Using PBEsol in VASP 6.6.1, I search for the biaxial strain in the (001) plane that gives TiCrCN (Cm) an in-plane stress of 8.101 GPa, with a tolerance of 0.900 GPa. Calculations can be run at -1.5, -0.75, +0.75 and +1.5 %, but not at values in between or beyond these.

I start at −1.5 %, which gives −9.588 GPa. So far the result has been too low. More stretching needs more tensile stress, which is why I chose +0.75 % for the next run. The result was 4.446 GPa. A linear estimate from the last two runs puts the target near +1.34 %, so I run at +1.5 %, the closest setting available. It gives 8.671 GPa. That is within the tolerance, so the search stops here.